Searching crystals of space group C2/m for a target maximum zone-centre phonon frequency without LO shift

Which of these 16 crystals of space group C2/m has a maximum zone-centre phonon frequency without LO shift of 600 cm⁻¹, to within 30 cm⁻¹? We find out by calculating candidates one after another with PET-MAD-S 1.6 in UPET.

Here is the bulk modulus of each candidate, taken from earlier calculations:

| candidate | bulk modulus (GPa) |
|---|---|
| WMoN2 | 324.1 |
| Hf4CdPt | 120.2 |
| TiTa2NbC4 | 245.3 |
| Zr2NbV2Re | 138.2 |
| Sc4GaInN6 | 202.9 |
| CdPb5Te6 | 39.2 |
| Sn6Te2SeS3 | 36.8 |
| AlGaSe3 | 64.2 |
| Sr4AlSbO8 | 123.2 |
| HfNb3N4 | 274.1 |
| Pb6Te3Se2S | 44.0 |
| BaW2S6 | 53.8 |
| HfSi2GeO8 | 264.3 |
| TaReSi4 | 176.6 |
| Ge3SnS4 | 44.8 |
| Ta3Al2C5 | 276.6 |

Among crystals of space group C2/m, those with a higher bulk modulus mostly have a higher maximum zone-centre phonon frequency without LO shift as well, judging by earlier results. That shapes which candidate we try. We start with Sn6Te2SeS3. Its maximum zone-centre phonon frequency without LO shift is 172 cm⁻¹. Since the value is too low, we try Sc4GaInN6, which has a higher bulk modulus of 202.9 GPa. Result: 635 cm⁻¹. A straight line through the last two results puts the target at a bulk modulus of about 190.3 GPa. Of the crystals left, TaReSi4 comes nearest, at 176.6 GPa, and it gives 400 cm⁻¹. That wraps up the search. Going by the results so far and the rule we used to guide it, the crystal we want should have a bulk modulus between 176.6 GPa and 202.9 GPa, but none of the untried candidates falls in that range. The closest result was Sc4GaInN6's, at 635 cm⁻¹.